### Finding a crystal with the required mean nearest-neighbour distance among crystals of the CsCl type

The mean nearest-neighbour distance is to be 2.6296 Å, within 0.0100 Å, for one of 11 crystals of the CsCl type. Candidates are calculated singly with r2SCAN+rVV10, using VASP.

The candidates are listed below with their mean atomic mass, which is known beforehand.

```
candidate  mean atomic mass (u)
VPt                       123.0
AgW                       145.9
AlRu                       64.0
TlI                       165.6
CdAu                      154.7
FeCo                       57.4
LiAu                      102.0
FePd                       81.1
HfPt                      186.8
NbAg                      100.4
MgAg                       66.1
```

Earlier results suggest that, for crystals of the CsCl type, a higher mean atomic mass usually comes with a larger mean nearest-neighbour distance, so we choose accordingly.

First, AgW: 2.7617 Å. Since the value exceeds the target, we choose a lower mean atomic mass: LiAu (102.0 u), which gives 2.6689 Å. Linearly, the target corresponds to a mean atomic mass of about 83.4 u. Among the remaining crystals, FePd, with 81.1 u, is nearest. It gives 2.6242 Å. This is the crystal we were looking for, so the search ends here.